### Screening crystals of space group I-4 for a given elastic constant C33

This section describes a search among 14 crystals of space group I-4 for an elastic constant C33 of 212 GPa, within a tolerance of 7 GPa. Each candidate was calculated in turn with MACE-MPA-0 as implemented in MACE.

For each candidate, the formation energy is already known from earlier calculations, as listed below.

| candidate | formation energy (eV/atom) |
|---|---|
| Be2GeSnSb4 | 0.04 |
| Be2GeSnBi4 | 0.23 |
| Cd4SiSnO8 | -1.64 |
| Zr2HfSnS8 | -1.08 |
| Al5Sb4As | -0.21 |
| Be2GeSnAs4 | -0.17 |
| ZrHfSiGeSe8 | -0.65 |
| Mg2SiSnN4 | -0.78 |
| Ga4InSb5 | -0.15 |
| Mg4SiGeO8 | -2.68 |
| AlAgSnTe4 | -0.30 |
| ScTaSi2O8 | -3.03 |
| YNbGe2O8 | -2.45 |
| NaCdAgSiS4 | -0.67 |

The choice is guided by earlier results for crystals of space group I-4: those with a higher formation energy mostly have a lower elastic constant C33.

For the first candidate, Cd4SiSnO8, the calculation yields an elastic constant C33 of 92 GPa.

Since the result is too low, we moved to a lower formation energy and calculated Mg4SiGeO8 (-2.68 eV/atom), obtaining 148 GPa.

This is too low, so the next candidate should have a lower formation energy. We chose ScTaSi2O8, with a formation energy of -3.03 eV/atom, which gives 269 GPa.

Taken together, the results so far and the rule that guided the search place the wanted crystal at a formation energy between -3.03 eV/atom and -2.68 eV/atom. None of the candidates not yet computed falls within this interval, so the search ends here. The closest result was obtained for ScTaSi2O8, at 269 GPa.